I tried to identify which of 11 crystals of four elements has a shear modulus matching 32.1 GPa within 4.0 GPa. For this I ran PET-OMat-S calculations in UPET, one candidate at a time.

Earlier calculations give the mean nearest-neighbour distance for every candidate. I list them below.

| candidate | structure | mean nearest-neighbour distance (Å) |
|---|---|---|
| Al8CoCu2Ru | I4/mmm | 2.47 |
| Au3Pd2Pt2Rh | P2/m | 2.79 |
| TaNb3P3N | Pm | 2.42 |
| Al3Ga2Sb4P | R3m | 2.59 |
| Sc2FeBiO6 | R3 | 2.08 |
| LaYAl4Rh6 | P6/mmm | 2.62 |
| B4AsPN2 | R3m | 1.71 |
| MnCoNi2B2 | Fmm2 | 2.13 |
| MgNiPd2O4 | C2/m | 1.96 |
| InCoAgSb | Pmn2_1 | 2.63 |
| Cd3CoSe2S2 | Amm2 | 2.47 |

For crystals of four elements, earlier results suggest that the shear modulus is mostly lower when the mean nearest-neighbour distance is larger. I used this rule to pick candidates.

I began the search with MnCoNi2B2 and obtained 107.5 GPa. To bring the result down, I went to InCoAgSb, which has a larger mean nearest-neighbour distance (2.63 Å). Its result was 24.2 GPa. From a linear estimate based on the last two results, the target should lie near a mean nearest-neighbour distance of 2.58 Å. The closest remaining candidate was Al3Ga2Sb4P, at 2.59 Å, which gave 30.3 GPa. I took this crystal as the answer, having made three runs.